Goal of this search: a band gap of 0.76 eV for Sc2FeBiO6 (R3), with a tolerance of 0.01 eV. The setting varied is biaxial strain in the (11-20) plane. Calculations use PBEsol in VASP. We may pick from 0, +1.5, +3 and +4.5 %. No other setting can be run.

The first run, at +4.5 %, gives 0.74 eV. Because the first run sat at the end of the range and came out too low, only one side can be searched. +1.5 % is tried next. It yields 0.83 eV. Results at +1.5 % and +4.5 % bracket the target. We try +3 %, which lies between them, and get 0.79 eV. At this point the search stops. Neither +3 % nor +4.5 % is within the tolerance, although 0.76 eV lies between their results. The two are neighbours. Closest is +4.5 %, with 0.74 eV. Interpolating linearly gives about +3.9 % for the target.

The table below lists every run described above, in the order in which it was made.

| strain (%) | band gap (eV) |
|---|---|
| 4.5 | 0.74 |
| 1.5 | 0.83 |
| 3 | 0.79 |